Using PBEsol in Quantum ESPRESSO 7.5, I look for the share of Br replaced by I at which LiBr (rock salt) reaches a Young's modulus of 43 GPa, within 1 GPa. Runs are available at 0, 25, 75 and 100 % and at no other settings.

The first run, at 0 %, gives 47 GPa.

My first run used the setting at one end of the range, and its result came out too high. That leaves only settings on one side, so I ran 25 % next, which gives 43 GPa. It matches the target of 43 GPa within the tolerance. Search complete.